### Choosing the strain along [110] under uniaxial stress for a set Fermi velocity in ZrVN2 (P4/mmm)

At which strain along [110] under uniaxial stress does the Fermi velocity of ZrVN2 (P4/mmm) reach 4.187 ×10⁵ m/s, within 0.007 ×10⁵ m/s? Calculations with PBEsol in VASP 6.6.1 answer this. Runs are possible only at 0, +0.75, +1.5 and +2.25 %.

The search starts at +1.5 %. The result is 4.084 ×10⁵ m/s. This is too low. One run does not show which way to go, so a second run follows at 0 %. It gives 4.192 ×10⁵ m/s.

This meets the target of 4.187 ×10⁵ m/s. The search took two runs. Interpolation between the runs puts exactly 4.187 ×10⁵ m/s at about +0.069 %.